The aim here is an electron affinity of 3.628 eV for MgZnO2 (R3m), to within 0.010 eV, by adjusting the thickness of a film with (11-20) faces. Each trial is a calculation with PBEsol in VASP. Only the following settings can be computed: 4.9, 6.5, 8.1 and 9.7 Å.

Starting at 6.5 Å, the calculation returns 3.572 eV.

The value is below the target, but from one run we cannot yet tell which way the setting should change. A second run at 4.9 Å gives 3.442 eV.

The wrong direction, as it turned out. A run at 9.7 Å, on the other side, yields 3.689 eV.

Since the runs at 6.5 Å and 9.7 Å bracket the target, we try 8.1 Å, which lies between them, and get 3.627 eV.

That result lies within the tolerance, and the search ends here, after four runs.